Here is how I looked for the strain along [010] under uniaxial stress that brings the uniaxial stress of HfTi2MoC4 (C2/m) to −5.63 GPa, within 1.00 GPa. All runs used r2SCAN in VASP. Runs are possible at -2.4, -1.2, +1.2 and +2.4 % and at no setting in between.

At +2.4 %, the first result was 10.97 GPa. With the current value too high, and given that more stretching needs more tensile stress, the sensible next step was +1.2 %. It produced 5.62 GPa. A linear estimate from the last two runs gives about −1.3 %. Running at −1.2 %, the nearest setting available, gave −5.89 GPa. Since that falls inside the tolerance, no further runs were needed. In total it took three runs.

The table that follows lists the same runs again, in the order in which they were made.

| strain (%) | uniaxial stress (GPa) |
|---|---|
| 2.4 | 10.97 |
| 1.2 | 5.62 |
| −1.2 | −5.89 |